The task was to find which of 12 crystals that contain silicon had a formation energy of -2.372 eV/atom, within 0.100 eV/atom. The formation energy was calculated with AM05 in SIESTA for one candidate at a time.

The mean nearest-neighbour distance of each candidate was already known from earlier calculations and is listed below.

<table>
<tr><th>candidate</th><th>structure</th><th>mean nearest-neighbour distance (Å)</th></tr>
<tr><td>SiGe4Sn5</td><td>R3m</td><td>2.614</td></tr>
<tr><td>Si2Ge3Sn</td><td>I-4m2</td><td>2.467</td></tr>
<tr><td>ZrSiGe2O8</td><td>Pmmm</td><td>1.891</td></tr>
<tr><td>Si7Sn9</td><td>Cm</td><td>2.580</td></tr>
<tr><td>Ni3PtSi2Ge2</td><td>Pm</td><td>2.328</td></tr>
<tr><td>TiTa3Zn2Si2</td><td>Fmm2</td><td>2.736</td></tr>
<tr><td>Si6Ge3PbC4</td><td>R3m</td><td>2.096</td></tr>
<tr><td>WSiGe</td><td>I4mm</td><td>2.634</td></tr>
<tr><td>Si3GeO8</td><td>R3m</td><td>1.629</td></tr>
<tr><td>SnSiO4</td><td>Pnc2</td><td>1.801</td></tr>
<tr><td>Lu2CdSiO6</td><td>R-3</td><td>1.931</td></tr>
<tr><td>ZrHfSiGeO8</td><td>Pmmm</td><td>1.931</td></tr>
</table>

Previous results for crystals that contain silicon pointed to a higher formation energy in those with a larger mean nearest-neighbour distance, and this served as the guide for the search.

First, ZrSiGe2O8 was calculated, giving a formation energy of -2.151 eV/atom.

The result was above the target, and we moved to a smaller mean nearest-neighbour distance with SnSiO4 (1.801 Å), which gave -2.032 eV/atom.

SnSiO4 did not follow the rule of thumb, and its result ended further from the target. The mean nearest-neighbour distance therefore did not fully decide the outcome, and we carried on. Since the value was too high, the next candidate had a smaller mean nearest-neighbour distance. This was Si3GeO8, with a mean nearest-neighbour distance of 1.629 Å, and it gave -2.335 eV/atom.

This was the crystal we had been looking for, and the search ended there.